# Al2Ru (Fddd): setting the maximum zone-centre phonon frequency without LO shift by biaxial strain in the (001) plane

We look for the biaxial strain in the (001) plane that gives Al2Ru (Fddd) a maximum zone-centre phonon frequency without LO shift of 470.2 cm⁻¹, to within 1.0 cm⁻¹. Each run is a PET-MAD-S 1.6 calculation in UPET 0.3.1. We may pick from -3, -2, -1 and 0 %. No other setting can be run.

The search begins at 0 %, with a result of 465.1 cm⁻¹. Because the first run sat at the end of the range and came out too low, only one side can be searched. -2 % is tried next. It yields 475.9 cm⁻¹.

Draw a straight line through the last two results. It hits the target at about -0.9 %. We run the nearest setting, -1 %, and get 469.9 cm⁻¹. That is close enough to 470.2 cm⁻¹. The search stops after three runs.